We want to find the strain along [001] under uniaxial stress at which Si2GeO6 (C222) has a uniaxial stress of 0.8 GPa, within 0.1 GPa. To find it, we use calculations with PBE, carried out in Quantum ESPRESSO. Calculations are available only at the following settings: -1, -0.5, +0.5 and +1 %.

At -0.5 %, the first calculation gives -0.4 GPa.

The value so far is too low. Since more stretching needs more tensile stress, the next setting should lie on the side this indicates, so we try +1 %. It gives 0.8 GPa.

So the answer is +1 %, where the value is 0.8 GPa. The search needed two runs.